To find the pressure that brings the density of TaNbW2 (F-43m) to 16.265 g/cm³ (within 0.040 g/cm³), I ran a series of PBEsol calculations with GPAW 26.7.0. The choice is limited to 0, 3, 6 and 12 GPa, so any answer has to be one of those.

A first calculation at 0 GPa comes out at 16.187 g/cm³. At this point the result is too low. The physics helps here: pressure raises the density. So 6 GPa is the sensible next step, and it returns 16.551 g/cm³.

With the target bracketed by 0 GPa and 6 GPa, the next step is 3 GPa, which gives 16.372 g/cm³. No setting hits the target. The neighbouring settings 0 GPa and 3 GPa give results on either side of 16.265 g/cm³, but neither is within the tolerance. The closer one is 0 GPa, with 16.187 g/cm³. A straight line between the two results reaches 16.265 g/cm³ at about 1.3 GPa.